## Finding the biaxial strain in the (0001) plane at which ZnCdO2 (P3m1) has the volume per atom we want

Here is the question. At which biaxial strain in the (0001) plane does the volume per atom of ZnCdO2 (P3m1) reach 14.16 Å³, within 0.02 Å³? We answer it with PBEsol calculations in VASP. The catch is that runs exist for 0, +1.5, +3 and +4.5 % and for nothing in between.

The first run is at 0 %. It gives 13.95 Å³. Right now we are too low. From physics, stretching a crystal usually gives it more volume. So the next run should use +1.5 %. That run gives 14.15 Å³. This is close enough to 14.16 Å³. We are done, after two runs.